This search looks for the biaxial strain in the (0001) plane that gives LaSb5O12 (R-3m) a volume per atom of 14.561 Å³, within 0.040 Å³. Each run is a calculation with PBEsol in VASP. Runs were possible at a fixed set of values, namely -2.4, -1.2, 0, +1.2 and +2.4 %.

At 0 %, the first calculation yields 14.103 Å³. The result is too low. Basic physics says that stretching a crystal usually gives it more volume. This makes +2.4 % the sensible next setting. It returns 14.564 Å³.

This meets the target closely enough, and the search ends. An exact 14.561 Å³ would lie at about +2.38 %, if we interpolate between the runs.